This search goes through 13 crystals that contain aluminium for a longitudinal speed of sound of 13.10 km/s, within 0.10 km/s. PET-OMat-S calculations in UPET 0.3.1 treat one candidate at a time. Known mean atomic mass of the candidates:

<table>
<tr><th>candidate</th><th>mean atomic mass (u)</th></tr>
<tr><td>Al3PtRu2 (P4/mmm)</td><td>80</td></tr>
<tr><td>ScAlGa2N4 (P-4m2)</td><td>33</td></tr>
<tr><td>Al3CuRu2 (P4/mmm)</td><td>58</td></tr>
<tr><td>AlB3N4 (Amm2)</td><td>14</td></tr>
<tr><td>Sc2AlInN4 (R-3m)</td><td>36</td></tr>
<tr><td>Al3Cu (C2/m)</td><td>36</td></tr>
<tr><td>YAlGaN3 (Cc)</td><td>38</td></tr>
<tr><td>Al2Se2S (Imm2)</td><td>49</td></tr>
<tr><td>TiCrAlC (P-3m1)</td><td>35</td></tr>
<tr><td>AlCo2Cu (P3m1)</td><td>52</td></tr>
<tr><td>Al5Co2Pt3 (C2/m)</td><td>84</td></tr>
<tr><td>TaNbAlMo3 (Cmm2)</td><td>98</td></tr>
<tr><td>AlPtIr (P3m1)</td><td>138</td></tr>
</table>

For crystals that contain aluminium, earlier results link a higher mean atomic mass to a lower longitudinal speed of sound in most cases, which helps pick the next candidate.

Starting with TaNbAlMo3 gives 5.28 km/s. Below the target. AlB3N4 has a lower mean atomic mass, 14 u, and gives 13.06 km/s. This is the crystal that was looked for, so the search ends.